For BiSbTe3 (single layer), runs with PBEsol in GPAW search for the strain along the line at right angles to a shortest lattice vector under uniaxial stress that brings the mean nearest-neighbour distance to 3.0153 Å, within 0.0005 Å. Runs are possible only at -1.5, -0.75, 0, +0.75 and +1.5 %.

A first calculation at −1.5 % returns 3.0128 Å. Next is 0 %, chosen because stretching a crystal usually moves its atoms apart and the value so far is too low. It gives 3.0174 Å. From the last two results, a straight line suggests roughly −0.68 %. The nearest choice is −0.75 %, which gives 3.0152 Å. This falls within the tolerance, so the search for 3.0153 Å ends with three runs.